**Ru6WMo (P-6m2) and biaxial strain in the (0001) plane: a step-by-step search for a wanted strain normal to the plane**

Here we search for the biaxial strain in the (0001) plane that brings the strain normal to the plane of Ru6WMo (P-6m2) to -0.910 %, to within 0.100 %. Each trial is a calculation with PBEsol in VASP. Only -2, -1, +1 and +2 % are available as settings for the runs, and any answer must be chosen from among them.

The first run is made at -2 % and gives a value of 1.298 %. Because the current value is too high, we need to push it the other way. Here a basic physical fact helps: a crystal that is stretched in a plane usually gets thinner across it. Following it, we choose -1 % and obtain 0.634 %. If we draw a straight line through the two most recent results, it meets the target near +1.3 %. We therefore run at +1 %, the closest available setting, and get -0.613 %. We moved the right way, but the target has not been reached yet. The next run, further on at +2 %, gives -1.252 %. No setting hits the target -0.910 % within the tolerance. It lies between the results for +1 % and +2 %, two neighbouring settings, and +1 % is the nearer of them, with -0.613 %. A straight line between those two results would meet the target at about +1.5 %.